This section looks for a crystal among 10 crystals that contain gallium whose minimum direct gap is 0.70 eV, give or take 0.09 eV. Candidates are calculated one by one with LDA in SIESTA 5.4.2. The crystal structures had been relaxed beforehand with PBE.

Below we list the mean atomic mass, which is already available for all candidates.

```
candidate         mean atomic mass (u)
AlGa5P6 (Pm)                        47
GaInO3 (C2/m)                       47
GaBP2 (P-4m2)                       36
AlGaIn4P6 (Pm)                      62
ScAlGaN3 (P3m1)                     31
Li2AlGaO4 (C2/m)                    22
AlGaIn2N4 (Cm)                      48
GaIn4P5 (R3m)                       68
GaIn2N3 (Cmc2_1)                    57
Ga2O3 (Ia-3)                        37
```

Earlier work on crystals that contain gallium suggests a helpful rule for them: where the mean atomic mass is higher, the minimum direct gap is mostly smaller. This guides the choice.

Our first calculation, for Ga2O3, yields 2.24 eV.

Too high, so a higher mean atomic mass is called for. The next choice is GaIn2N3, at 57 u, and it yields 0.27 eV.

A linear estimate from the last two results points to a mean atomic mass near 53 u. The nearest remaining candidate is AlGaIn2N4, at 48 u, which yields 0.66 eV.

It therefore matches the target of 0.70 eV, and the search is complete.